I looked for the pressure that brings the change in volume per atom of Bi2Sb2Se3S3 (R3m) to −6.8 %, within 0.3 %, using PET-OMat-S+D3(BJ) in UPET and trying one setting after another. Bear in mind that the calculations can be set up at 1, 2, 3 and 4 GPa and at no other settings.

The first run, at 1 GPa, gave −2.6 %.

Because the run at the end of the range already gave too high a value, the remaining candidates all lay on one side of it. Of those, 3 GPa was next, and it gave −6.8 %.

Since this lies within the tolerance, the search was complete after two runs.